The formation energy of crystals of space group P4/mmm that contain germanium and a search for a chosen value

This search asks which of 9 crystals of space group P4/mmm that contain germanium reaches a formation energy of -0.2489 eV/atom, within 0.0500 eV/atom. We use PET-MAD-S 1.6 in UPET and calculate one candidate at a time.

We begin with what earlier calculations tell us: the volume per atom of every candidate, shown in the table below.

```json
[
  {"candidate": "Cs2GeSnI6", "volume per atom (Å³)": 45.106},
  {"candidate": "Cs2GeSnBr6", "volume per atom (Å³)": 36.856},
  {"candidate": "Pd2SiGe", "volume per atom (Å³)": 15.178},
  {"candidate": "Cs2HgGeBr6", "volume per atom (Å³)": 34.607},
  {"candidate": "Sr6GeSN2", "volume per atom (Å³)": 26.448},
  {"candidate": "Cs2GeSnCl6", "volume per atom (Å³)": 32.050},
  {"candidate": "CsGeI2Br", "volume per atom (Å³)": 39.178},
  {"candidate": "GeSnTeS", "volume per atom (Å³)": 26.494},
  {"candidate": "Mg4SiGe", "volume per atom (Å³)": 21.295}
]
```

Earlier results for crystals of space group P4/mmm that contain germanium show that those with a larger volume per atom mostly have a lower formation energy. We used this to guide our choice of candidates. The first candidate is Cs2HgGeBr6, and its formation energy comes out as -1.3272 eV/atom. We need to bring the value up, so the next crystal should have a smaller volume per atom. We pick Pd2SiGe (15.178 Å³) and get -0.2438 eV/atom. With this result the crystal meets the requirement, and the search stops.